Among 14 films with (010) faces, one with a band gap of 3.37 eV to within 0.10 eV is sought. Candidates are calculated one after another, using PBE in VASP. The candidates and their mean nearest-neighbour distance, known from earlier calculations, are as follows.

| candidate | crystal structure | film | mean nearest-neighbour distance (Å) |
|---|---|---|---|
| InSb(010) | Pmmn | 6.1 Å | 2.9782 |
| YNbO4(010) | C2/c | 16.6 Å | 1.9454 |
| HfTiS4(010) | Pc | 17.9 Å | 2.4120 |
| PdGe(010) | Pnma | 5.3 Å | 2.4941 |
| Li2TaNbO6(010) | Amm2 | 6.6 Å | 1.8778 |
| CrNiTe2(010) | Imm2 | 17.1 Å | 2.6493 |
| Sr2CuO3(010) | Immm | 4.0 Å | 2.0908 |
| Ca2ClF3(010) | – | 8 Å, Cl at the surface | 2.3473 |
| AlIn2As2P(010) | Cm | 6.3 Å | 2.4812 |
| HfPtSi(010) | Pnma | 3.9 Å | 2.5628 |
| InCuSeS(010) | Cc | 8.1 Å | 2.3606 |
| In3SbP2(010) | Imm2 | 13.1 Å | 2.6180 |
| BaSrMg2(010) | – | 8 Å, Ba at the surface | 3.2905 |
| Zn3Be3Se2S4(010) | Cm | 11.2 Å | 2.1589 |

Earlier results for films with (010) faces show that those with a larger mean nearest-neighbour distance mostly have a smaller band gap. This guides the choice of candidates.

1. Starting with Li2TaNbO6(010), the calculated band gap is 3.90 eV.
2. With the value too high, the next choice is YNbO4(010), whose mean nearest-neighbour distance of 1.9454 Å is larger. The calculation gives 3.38 eV.

This lies within the tolerance, which identifies this crystal as the one sought.